**Log: density of Fe2S3 (R-3c) as a function of biaxial strain in the (0001) plane**

I am searching for the biaxial strain in the (0001) plane that brings the density of Fe2S3 (R-3c) to 4.97 g/cm³, within 0.01 g/cm³. Each run is a PBE calculation in VASP 6.6.1. I can only run the calculations at -0.8, 0, +0.8 and +1.6 %.

The first run, at 0 %, gives 5.02 g/cm³. Result is too high. From physics, stretching a crystal usually lowers its density. Next I ran +0.8 %, and it gave 4.97 g/cm³. Good enough: the result is within tolerance, and I made two runs in total.